## The pressure at which WSnSe2S2 (P2/m) reaches a given lattice parameter c

The target is a lattice parameter c of 6.8901 Å for WSnSe2S2 (P2/m), within 0.0040 Å. The setting to vary is the pressure. Each run uses optB88-vdW in SIESTA. Runs are possible only at 0, 1, 2 and 4 GPa.

At 0 GPa, the first run gives 6.9112 Å. So far the value is too high. Since pressure usually shortens the lattice parameters, we move to 1 GPa. The result is 6.8896 Å.

This is within the tolerance. The search ends. Between the runs, the value would be exactly 6.8901 Å at about 0.98 GPa.